At which biaxial strain in the (11-20) plane does the band gap of MgPbSeS (R3m) reach 0.727 eV, within 0.010 eV? We answer this with PBE calculations in VASP. The choice is limited to -2.4, -1.6, -0.8 and 0 %, the only settings at which runs can be made.

At 0 %, the first result is 0.840 eV. The first result, taken at an end of the range, was too high. That leaves settings on one side only, so we go on with −0.8 %, which yields 0.798 eV. Draw a straight line through the last two results: it hits the target near −2.15 %. The nearest setting we can use is −2.4 %, and it gives 0.706 eV. The target lies between the results at −2.4 % and −0.8 %, so we try −1.6 %, which lies between them. It gives 0.754 eV. Neither −2.4 % nor −1.6 % lands within the tolerance, although their results lie on either side of 0.727 eV. Of the two, −2.4 % comes closest, with 0.706 eV. Linear interpolation suggests the target would be met at about −2.05 %.